The density of Sn3Te2Se (I4/mmm) as a function of strain along [001] under uniaxial stress

At which strain along [001] under uniaxial stress does the density of Sn3Te2Se (I4/mmm) reach 6.26 g/cm³, within 0.01 g/cm³? This is answered here by calculations with WC in SIESTA 5.4.2. For reference, the available settings are 0, +0.5, +1 and +1.5 %, and no others.

The first run, at 0 %, gives 6.35 g/cm³. So far the result is too high, and stretching a crystal usually lowers its density. The search therefore continues with +1 %, and the value becomes 6.29 g/cm³.

A linear estimate based on the two most recent runs points to about +1.50 %. Running at the nearest setting, +1.5 %, gives 6.26 g/cm³. With this, the target of 6.26 g/cm³ is reached within the tolerance, and no further runs are needed.